## Finding the pressure that gives NbB2 (P6/mmm) a chosen lattice parameter a

This search looks for the pressure that gives NbB2 (P6/mmm) a lattice parameter a of 3.076 Å. The tolerance is 0.001 Å. Each run uses rev-vdW-DF2 in CP2K 2026.2. Settings are fixed in advance. They are 0, 2, 4, 6 and 8 GPa, and runs are possible at these only.

The first run is at 0 GPa. It gives 3.101 Å. So far the result is too high. Since pressure usually shortens the lattice parameters, the search moves to 2 GPa. That run gives 3.095 Å. The last two runs define a straight line. It meets the target near 8.3 GPa. The run is made at 8 GPa, the nearest setting, and gives 3.077 Å. This is within the tolerance. The search ends.

The table lists all runs described above. They appear in the order they were made.

```
pressure (GPa)	a (Å)
0	3.101
2	3.095
8	3.077
```